Target: a formation energy of -0.954 eV/atom, within 0.100 eV/atom. Candidates: 9 crystals that contain hafnium. Method: PBEsol in VASP, one calculation at a time. Each candidate has a known mean nearest-neighbour distance from earlier work. The values are these:

| candidate | structure | mean nearest-neighbour distance (Å) |
|---|---|---|
| Hf3TiO8 | Pmmm | 2.12 |
| Hf3Ti2W3C4 | P3m1 | 2.31 |
| HfSe2 | fluorite | 2.80 |
| HfTi | C2/m | 2.93 |
| LuZrHf2 | Pmm2 | 3.13 |
| Sr2HfSnO6 | P4/mcc | 2.17 |
| HfSi4GeN8 | I-4 | 1.77 |
| La4Hf3TiO14 | R-3m | 2.11 |
| ZrHfN2 | Fdd2 | 2.25 |

The choice rests on earlier results for crystals that contain hafnium. In these, the mean nearest-neighbour distance and the formation energy mostly rise together.

For Sr2HfSnO6, the first candidate, the calculation gives -2.935 eV/atom. Since the result is too low, the next candidate has a larger mean nearest-neighbour distance. This is HfSe2, with 2.80 Å. Its result: -0.961 eV/atom. That is close enough to -0.954 eV/atom. This crystal is the answer.